**Finding the right shear strain between [001] and [110] for the band gap of GaAl3N4 (P-43m)**

Which shear strain between [001] and [110] puts the band gap of GaAl3N4 (P-43m) at 4.998 eV, allowing 0.010 eV either way? Runs with PBEsol0 in PySCF provide the answer. The crystal structures were relaxed beforehand with PBEsol. The calculations could be run only at 0, +1.8, +3.6 and +5.4 %.

The search begins at 0 %, which gives 5.298 eV. The first run sat at one end of the range of settings, and its result came out too high. That leaves settings on one side only. The next run, at +3.6 %, gives 5.116 eV.

Following a straight line through the last two points leads to about +5.9 %. The nearest setting on offer is +5.4 %, and it yields 4.999 eV. That counts as a match for 4.998 eV. The search stops after three runs.

Here are all the runs, in the order they were carried out.

```
strain (%)  band gap (eV)
0                   5.298
3.6                 5.116
5.4                 4.999
```